Calculations with r2SCAN in VASP were run on one candidate at a time to find which of 9 oxygen vacancies had a defect formation energy of 7.30 eV, within 0.08 eV.

For each candidate, maximum shift of a host atom was available from earlier calculations and is shown here.

\begin{tabular}{lrrr}
\hline
candidate & crystal structure & defect & max. shift of a host atom (Å) \\
\hline
Na2Zn2O3 & P2\_1/c & O vacancy (6-fold site), cell of 27 atoms & 0.6 \\
NbRuO4 & Cmmm & O vacancy (next to 1 Nb and 2 Ru), cell of 23 atoms & 0.6 \\
ScAlO3 & R32 & O vacancy (next to 2 Al), cell of 39 atoms & 0.0 \\
Sr2ZrRuO6 & I4/m & O vacancy (6-fold site), cell of 29 atoms & 0.2 \\
ZnAl2O4 & spinel & O vacancy, cell of 27 atoms & 0.5 \\
MgTiAl2O6 & P-3m1 & O vacancy (next to 1 Al), cell of 39 atoms & 0.1 \\
MgCO3 & R-3c & O vacancy, cell of 39 atoms & 0.2 \\
In2O3 & R3m & O vacancy (site 2 of 3), cell of 34 atoms & 0.8 \\
SiGe3O8 & C2 & O vacancy (site 4 of 4), cell of 23 atoms & 0.5 \\
\hline
\end{tabular}

Earlier results for oxygen vacancies showed that those with a larger maximum shift of a host atom mostly had a lower defect formation energy. This guided the choice of candidates.

The O vacancy in MgCO3 was calculated first and gave 5.30 eV. Since the last result fell short of the target, the O vacancy in ScAlO3 was tried next, as its maximum shift of a host atom of 0.0 Å was smaller. It gave 7.30 eV. This crystal met the tolerance, and the search ended with it. In total, two runs were made.